The volume per atom of crystals of space group P4/mmm that contain chlorine and the search for a wanted value

Which of 8 crystals of space group P4/mmm that contain chlorine has a volume per atom of 29.890 Å³, within 0.200 Å³? Calculations with rev-vdW-DF2 in VASP 6.6.1 answer this, one candidate at a time. Each candidate's mean atomic mass is known beforehand, as the following table shows.

| candidate | mean atomic mass (u) |
|---|---|
| Cs2CdCl2F2 | 69.6 |
| Na2BrCl | 40.3 |
| K2CdCl2F2 | 42.8 |
| Sc2BiClO4 | 49.8 |
| Na2CdCl2F2 | 38.2 |
| CsScBr2Cl | 74.6 |
| Ca2SnPCl3 | 48.0 |
| Rb2CdCl2F2 | 56.0 |

The candidates are chosen with a rule drawn from earlier results for crystals of space group P4/mmm that contain chlorine, in which those with a higher mean atomic mass have mostly shown a larger volume per atom.

1. The search starts with Na2BrCl, and the result is 24.150 Å³.
2. This is too low, so a crystal with a higher mean atomic mass comes next: Rb2CdCl2F2, whose mean atomic mass is 56.0 u. It gives 26.678 Å³.
3. Being too low, this points towards a higher mean atomic mass. The candidate Cs2CdCl2F2, with a mean atomic mass of 69.6 u, gives 28.065 Å³.
4. Since the result falls short of the target, we turn to a higher mean atomic mass and take CsScBr2Cl, with 74.6 u, which gives 29.869 Å³.

That agrees with 29.890 Å³ within the tolerance, so this crystal is the one we were looking for.